The task is to find the share of N replaced by C at which ZrN (rock salt) has a density of 6.57 g/cm³, within 0.03 g/cm³. Calculations with r2SCAN in the unnamed plane-wave code provide the answer. You can run the calculation only at 0, 25, 50, 75 and 100 %.

Run one uses 50 % and returns 6.89 g/cm³. The value is above the target. A single run gives no direction, so you try 25 % next and get 7.07 g/cm³. Drawing a straight line through the last two results puts the target near 94 %. The run at 100 %, the nearest setting, gives 6.56 g/cm³. This lies within the tolerance, so the search stops.